### Selecting one of the crystals that contain cobalt by its volume per atom

The target is a volume per atom of 8.51 Å³ with a tolerance of 0.70 Å³, among 11 crystals that contain cobalt. Calculations use rVV10 in the unnamed code, one candidate at a time. The mean atomic mass of each candidate is known in advance and given below.

```
candidate          mean atomic mass (u)
CoI2 (C2/m)                       104.2
CrCoS2Br2 (Pmm2)                   55.8
CoCuAgSn (Pmmm)                    87.3
CoPS3 (C2/m)                       37.2
CdCoSe2 (P-4m2)                    82.3
CoH2O2 (C2/m)                      18.6
ZnCoSe2 (P-4m2)                    70.6
CoBr2 (CdI2 type)                  72.9
Al2Co (CdI2 type)                  37.6
CoCuH4O4 (P-1)                     19.1
TiCoTe4 (P2/m)                    102.9
```

The choice follows a trend from earlier results for crystals that contain cobalt: where the mean atomic mass is higher, the volume per atom is mostly larger as well. The search starts with ZnCoSe2, which yields 21.68 Å³. The value is too high. Moving to a lower mean atomic mass, we take CoH2O2, whose mean atomic mass is 18.6 u, and obtain 8.18 Å³. With this result, the crystal fits the target of 8.51 Å³, and no further candidates are needed. The search took two runs.